Which of 10 crystals that contain calcium has a band gap of 1.9 eV, within 0.1 eV? The band gap is calculated with TASK in VASP, one candidate at a time. Geometries come from an earlier relaxation with HSE06.

Known values of mean atomic mass for the candidates are as follows.

| candidate | mean atomic mass (u) |
|---|---|
| Ca6SeS5 (P-62m) | 40 |
| CaNbNO2 (P4mm) | 36 |
| Ca2GeO4 (I4/mmm) | 31 |
| CaAg2S2 (P-3m1) | 64 |
| CaInAgSe3 (Cm) | 83 |
| CaMg2S3 (P-3m1) | 31 |
| CaAl4As4Se (R3m) | 53 |
| Ca2Mg4Se3S3 (P2/m) | 43 |
| Ca2Pb2BiSbS (I4mm) | 122 |
| BaCaTi2O6 (Pmm2) | 37 |

Earlier results for crystals that contain calcium show that those with a higher mean atomic mass mostly have a smaller band gap. This guides the choice.

With BaCaTi2O6 as the starting point, the result is 3.1 eV. That is too high, so a crystal with a higher mean atomic mass is next: CaAl4As4Se, whose mean atomic mass is 53 u. It gives 2.4 eV. Drawing a straight line through the last two points suggests a mean atomic mass of roughly 64 u, so CaAg2S2 (64 u) is next. It gives 2.0 eV. With a result matching 1.9 eV, this crystal is the one looked for. It took three runs.